Finding the biaxial strain in the (001) plane that gives SiO2 (rutile) a specified minimum direct gap

At which biaxial strain in the (001) plane does the minimum direct gap of SiO2 (rutile) come to 8.711 eV, within 0.050 eV? Calculations with G0W0@PBE, carried out in VASP, are used to answer this. The geometries used here come from a relaxation carried out beforehand with PBEsol. Only the settings -3, -1.5, 0, +1.5 and +3 % are available for the runs.

The search begins at 0 %, where the result is 8.168 eV. As the value falls short of the target and one point gives no direction, a second calculation is carried out at −3 %. It yields 8.684 eV. The target is reached at −3 %, where the result is 8.684 eV. This required two runs.